At which thickness of a film with (010) faces does the band gap of SrW2O6 (C2/m) reach 1.577 eV, within 0.060 eV? This is answered by calculations with PBEsol in the unnamed code. The setting can take only the values 4.4, 8.8, 13.2 and 17.6 Å, and each run uses one of these.

The first run, at 13.2 Å, gives 1.365 eV. The target is higher than this. A second run, at 4.4 Å, is needed to see in which direction to proceed, and it gives 2.498 eV. With the target enclosed by the runs at 4.4 Å and 13.2 Å, we run at 8.8 Å, which lies between them, and obtain 1.552 eV. Since this value is within the tolerance, no further run is needed. In total, the search took three runs.